Crystals that contain potassium with a given formation energy

The search seeks, among 14 crystals that contain potassium, one with a formation energy of −1.227 eV/atom to within 0.070 eV/atom, calculating each candidate in turn with PBE in ABINIT 10.8.3. The candidates, with their known mean atomic mass:

| candidate | structure | mean atomic mass (u) |
|---|---|---|
| K2TaNbO6 | P4mm | 44.8 |
| KTl2Bi | Heusler | 164.2 |
| K2WBr2Cl4 | I4/mmm | 62.6 |
| K2IBr | P4/mmm | 71.2 |
| K5ICl4 | P4/mmm | 46.4 |
| KYHf2O6 | P4/mmm | 58.1 |
| K2PtI6 | Fm-3m | 115.0 |
| K2BiSbO6 | R3 | 50.5 |
| K6CrRhF12 | R-3m | 30.9 |
| KSnI3 | cubic perovskite | 107.7 |
| CsKPdBr4 | Pmmm | 85.4 |
| KZnF3 | cubic perovskite | 32.3 |
| KCl | CsCl type | 37.3 |
| KNbO3 | cubic perovskite | 36.0 |

Candidates are selected according to a trend among crystals that contain potassium: earlier results show that a higher mean atomic mass mostly goes with a higher formation energy. Starting with KSnI3, the result is −0.962 eV/atom. The value is too high. CsKPdBr4 is calculated next, because its mean atomic mass of 85.4 u is lower. The result is −1.285 eV/atom. This meets the target of −1.227 eV/atom within the tolerance, so the crystal is the one looked for.